### Searching among crystals of space group R3m for a chosen formation energy

Which of 9 crystals of space group R3m has a formation energy of -0.571 eV/atom, to within 0.030 eV/atom? To find out, the formation energy is calculated for one candidate at a time with MACE-MPA-0+D3(BJ) in MACE.

The volume per atom of every candidate is known from earlier calculations and is listed here.

<table>
<tr><th>candidate</th><th>volume per atom (Å³)</th></tr>
<tr><td>ScSb3Te2Se4</td><td>27.23</td></tr>
<tr><td>KNbO3</td><td>13.36</td></tr>
<tr><td>MgHgTeSe</td><td>30.89</td></tr>
<tr><td>CuSiSbS</td><td>21.31</td></tr>
<tr><td>AlGa3P4</td><td>20.23</td></tr>
<tr><td>Bi3Sb5</td><td>31.84</td></tr>
<tr><td>Li4Ga3InSe8</td><td>23.52</td></tr>
<tr><td>SbAsTe2Se</td><td>27.83</td></tr>
<tr><td>GePbAsP</td><td>28.85</td></tr>
</table>

The choice is guided by what earlier results show for crystals of space group R3m: those with a larger volume per atom mostly also have a higher formation energy. First up is SbAsTe2Se: its formation energy comes out at -0.132 eV/atom. To bring the value down, the next choice has a smaller volume per atom: Li4Ga3InSe8, at 23.52 Å³, giving -0.835 eV/atom. A straight line through the last two points suggests a volume per atom near 25.14 Å³. Of those left, ScSb3Te2Se4 (27.23 Å³) comes closest, and yields -0.593 eV/atom. This is the crystal being sought, so the search ends here.